Target: a Fermi velocity of 2.12 ×10⁵ m/s for VMnSbAs (P3m1), within 0.02 ×10⁵ m/s. The pressure is varied, and each run is calculated with PBE in VASP. Structural relaxation preceded these calculations and was done with PBEsol. Runs can be made at 0, 2, 4 and 6 GPa and at no other settings.

The run at 6 GPa comes first and gives 2.31 ×10⁵ m/s. With the value of the first run too high at the extreme setting, the search can proceed in one direction only. It continues with 4 GPa, giving 2.26 ×10⁵ m/s. A straight line through the last two runs reaches the target at about −1.6 GPa. The nearest available setting, 0 GPa, gives 2.09 ×10⁵ m/s. The results at 0 GPa and 4 GPa bracket the target. A run at 2 GPa, between them, gives 2.18 ×10⁵ m/s. None of the available settings meets the target. The results for 0 GPa and 2 GPa, which are neighbours, enclose 2.12 ×10⁵ m/s but both lie outside the tolerance. Of the two, 0 GPa is closer, with 2.09 ×10⁵ m/s. Linear interpolation gives an estimate of about 0.7 GPa.